Determination of the strain along [1-100] under uniaxial stress giving a set mean nearest-neighbour distance for Zr5HfCN5 (P3m1)

Question: at which strain along [1-100] under uniaxial stress does the mean nearest-neighbour distance of Zr5HfCN5 (P3m1) reach 2.2955 Å, within 0.0002 Å? Answered by calculations with PET-OMat-S in UPET. Restriction: the setting is limited to -1.5, 0, +1.5 and +3 %.

First run, at -1.5 %: 2.2814 Å.

The value is too low. Given that stretching a crystal usually moves its atoms apart, the appropriate next setting is +1.5 %. The run with +1.5 % gives 2.2960 Å.

Between -1.5 % and +1.5 % the result crosses the target. Run at 0 %: 2.2955 Å.

This is within the tolerance, and the search ends.